Mean nearest-neighbour distance of Hf2TeSe2S (single layer) as a function of biaxial strain in its plane

At which biaxial strain in its plane does Hf2TeSe2S (single layer) attain a mean nearest-neighbour distance of 2.6143 Å, within a tolerance of 0.0010 Å? Calculations with PBEsol in VASP 6.6.1 are used to answer this. Runs can be carried out at -1.6, -0.8, 0, +0.8 and +1.6 % only.

The search begins at 0 %, where the result is 2.6187 Å. With the value too high, the relation that stretching a crystal usually moves its atoms apart determines the side on which to continue. The run at -1.6 % returns 2.6088 Å. A straight line through the last two runs reaches the target at about -0.71 %. The nearest available setting is -0.8 %, which gives 2.6138 Å. The result matches the target within the tolerance, and the workflow stops after three runs.